**Finding a crystal with a set elastic constant C33 among crystals of space group R3m that contain sulfur**

Among 13 crystals of space group R3m that contain sulfur, we look for one with an elastic constant C33 of 78.4 GPa, within 3.0 GPa. The elastic constant C33 is calculated with PET-MAD-S 1.6 in UPET for one candidate after another. The mean nearest-neighbour distance of each candidate is known from earlier calculations and is listed below.

| candidate | mean nearest-neighbour distance (Å) |
|---|---|
| CuGeAsS | 2.2870 |
| Cd6Hg2Te6SeS | 2.7166 |
| Be4CdSe2S3 | 2.1639 |
| TiSn3TeS7 | 2.5353 |
| CuPb4Se4S4 | 2.5691 |
| TiRe3Te4S4 | 2.4826 |
| ZnHgTeS | 2.4662 |
| ZnPbS2 | 2.4992 |
| Cd2Hg5S7 | 2.5587 |
| Ge4Te3SeS4 | 2.5508 |
| CdCu4S5 | 2.2754 |
| Cd2Hg6Te6SeS | 2.7208 |
| Zn5TeSe2S2 | 2.4020 |

Among crystals of space group R3m that contain sulfur, a larger mean nearest-neighbour distance has mostly gone together with a lower elastic constant C33 in earlier results, and this guides our choice. First we calculate CdCu4S5 and find 134.6 GPa. The value lies above the target. Moving to a larger mean nearest-neighbour distance, we calculate ZnPbS2, whose mean nearest-neighbour distance is 2.4992 Å, and get 77.3 GPa. The search is finished, since this crystal comes close enough to 78.4 GPa. It took two runs.